The density of CSO (R3m) should come to 1.447 g/cm³, within 0.030 g/cm³. Runs with HSE06+D3 in VASP 6.6.1 search for the pressure that gives it. The only available settings are 0, 1.5, 3 and 4.5 GPa.

At 1.5 GPa, the first run gives 1.738 g/cm³. Because pressure raises the density, a value that is too high points to 0 GPa as the next setting. It gives 1.453 g/cm³. That is close enough to the target of 1.447 g/cm³, and the search stops after two runs.